**A target band gap among crystals of space group P1**

We search 10 crystals of space group P1 for a band gap of 1.049 eV, within 0.100 eV, calculating one candidate after another with PBEsol as implemented in Quantum ESPRESSO 7.5.

Each candidate's formation energy has been calculated before, and the values are gathered here.

| candidate | formation energy (eV/atom) |
|---|---|
| Si6GeSn2C3 | 0.374 |
| K2Li8NbVO10 | -2.217 |
| GeSnBi2Te5 | -0.158 |
| Y2Al3GaN6 | -1.385 |
| Li3AgC2O6 | -1.626 |
| AlIn4SbAsP3 | -0.221 |
| HfSi2Ge2Sn3O16 | -2.013 |
| Zn4Te2SeS | -0.522 |
| Sc2TeSeO | -1.990 |
| Sc4AlGa2BN8 | -1.189 |

Among crystals of space group P1, earlier results indicate that the formation energy and the band gap tend to move in opposite directions. This is used to guide the choice. We begin with Si6GeSn2C3, whose band gap comes out as 0.000 eV. The value falls short, so we move to Zn4Te2SeS, with a lower formation energy of -0.522 eV/atom, and obtain 0.921 eV. That is too low, so we turn to a crystal with a lower formation energy: Sc4AlGa2BN8, whose formation energy is -1.189 eV/atom. It gives 1.429 eV. No untried candidate has a formation energy between -1.189 eV/atom and -0.522 eV/atom, which is where the results so far and the search rule place the wanted crystal. The search therefore ends here without a hit, with Zn4Te2SeS closest at 0.921 eV.